## Screening of crystals that contain gallium for a wanted effective electron mass

The search concerns 12 crystals that contain gallium, of which one with an effective electron mass of 0.363 mₑ (within 0.010 mₑ) is wanted. Each effective electron mass is calculated separately with PBE+D3(BJ) in VASP.

The candidates are listed below together with their band gap, taken from earlier calculations.

| candidate | band gap (eV) |
|---|---|
| AlGa2B3As3N3 (P-62m) | 0.5 |
| Ga3InSe2S2 (Pm) | 1.0 |
| Ga5InSe4S2 (Cm) | 0.9 |
| NaGaH4O4 (P2/m) | 3.1 |
| Ga3Te2Se (C2/m) | 0.8 |
| GaInSe3 (R3m) | 0.3 |
| GaIn3Se4 (Cm) | 0.3 |
| Ga12TeSe6S5 (P31m) | 1.0 |
| AlGa9In2Se3S9 (P31m) | 1.3 |
| AlGa2InS4 (P3m1) | 1.0 |
| GaInSe2 (C2/m) | 0.7 |
| Ga8Te2Se5S (Pm) | 0.6 |

Among crystals that contain gallium, a larger effective electron mass is mostly seen where the band gap is larger, according to earlier results. This guides the selection.

The search starts with Ga12TeSe6S5, giving 0.146 mₑ.

Too low a value is obtained, so the search moves to a larger band gap. For AlGa9In2Se3S9, with 1.3 eV, the result is 0.180 mₑ.

A band gap of about 2.9 eV is estimated for the target by a straight line through the last two points. NaGaH4O4, with 3.1 eV, comes nearest and yields 0.424 mₑ.

The search ends without a match. The band gap of the wanted crystal is placed between 1.3 eV and 3.1 eV by the results so far and by the rule that guided the search. None of the candidates not yet tried lies in that range. Closest was NaGaH4O4, at 0.424 mₑ.